## Search over share of Sc replaced by Y for a specified density of Sc5InN6 (C2/m)

At what share of Sc replaced by Y does Sc5InN6 (C2/m) have a density of 6.044 g/cm³, within 0.040 g/cm³? This is determined by calculation, using PBE in VASP. Only the settings 0, 40, 60, 80 and 100 % are available for calculation.

At 100 % the result is 6.144 g/cm³.

Because the first setting was at the edge of the range and its value was too high, the remaining settings all lie in one direction. 60 % follows and returns 5.710 g/cm³.

The results at 60 % and 100 % straddle the target. A run at 80 %, in between, gives 5.931 g/cm³.

The bracketing settings 80 % and 100 % are neighbours, and neither brings the result within tolerance of the target, which is 6.044 g/cm³. Of the two, 100 % is closer, at 6.144 g/cm³. A linear fit between them meets the target at approximately 91 %.